Finding the biaxial strain in the (001) plane at which Ti5Nb2NiSi8 (Pm) reaches a target volume per atom

To find the biaxial strain in the (001) plane at which the volume per atom of Ti5Nb2NiSi8 (Pm) is 15.080 Å³, within 0.020 Å³, I ran a series of calculations with PET-OMat-S in UPET 0.3.1. Bear in mind that the calculations can be set up at -1, 0, +1 and +2 % and at no other settings.

I started at 0 % and got 14.934 Å³.

Since the value was too low and stretching a crystal usually gives it more volume, the sensible next step was +2 %. It gave 15.240 Å³.

A linear estimate from the last two runs gives roughly +1.0 %, and since +1 % is the nearest available setting, I ran that and obtained 15.094 Å³.

Since this lies within the tolerance, the search was complete after three runs.

The runs I mentioned are gathered in the following table, in the same order as I ran them.

| strain (%) | volume per atom (Å³) |
|---|---|
| 0 | 14.934 |
| 2 | 15.240 |
| 1 | 15.094 |